Density of crystals of space group Pmc2_1: search for a target value

To find which of 14 crystals of space group Pmc2_1 has a density of 5.0 g/cm³ within 0.1 g/cm³, candidates are calculated singly with MACE-MPA-0+D3(BJ) in MACE 0.3.16.

Known values of the mean atomic mass for all candidates are given below.

```json
[
  {"candidate": "CsRbAs2O4", "mean atomic mass (u)": 54.0},
  {"candidate": "H4CSN2", "mean atomic mass (u)": 9.5},
  {"candidate": "InAlN2", "mean atomic mass (u)": 42.5},
  {"candidate": "HfSnO4", "mean atomic mass (u)": 60.2},
  {"candidate": "HfTiO4", "mean atomic mass (u)": 48.4},
  {"candidate": "W2SeS3", "mean atomic mass (u)": 90.5},
  {"candidate": "Sb2SeSI2", "mean atomic mass (u)": 101.4},
  {"candidate": "SrH4O3", "mean atomic mass (u)": 17.5},
  {"candidate": "MgZnSnO4", "mean atomic mass (u)": 38.9},
  {"candidate": "Sb4Se3S3", "mean atomic mass (u)": 82.0},
  {"candidate": "In2PN", "mean atomic mass (u)": 68.7},
  {"candidate": "Sn2SeS3", "mean atomic mass (u)": 68.8},
  {"candidate": "ZnCdO2", "mean atomic mass (u)": 52.4},
  {"candidate": "ZrTiO4", "mean atomic mass (u)": 33.8}
]
```

The choice among crystals of space group Pmc2_1 is guided by earlier results. Within crystals of space group Pmc2_1, a higher mean atomic mass mostly comes with a higher density. The first candidate is Sb2SeSI2, with a density of 5.4 g/cm³. This is too high, so a crystal with a lower mean atomic mass is next: Sb4Se3S3, at 82.0 u. It gives 5.3 g/cm³. A linear estimate from the last two results gives a mean atomic mass of about 23.8 u. Of the remaining candidates, SrH4O3 (17.5 u) is closest. It yields 3.1 g/cm³. Linear estimation places the target at a mean atomic mass near 73.2 u. Among the candidates left, Sn2SeS3 lies nearest, at 68.8 u, and its result is 5.0 g/cm³. The search ends with this crystal, which meets the target of 5.0 g/cm³ after four runs.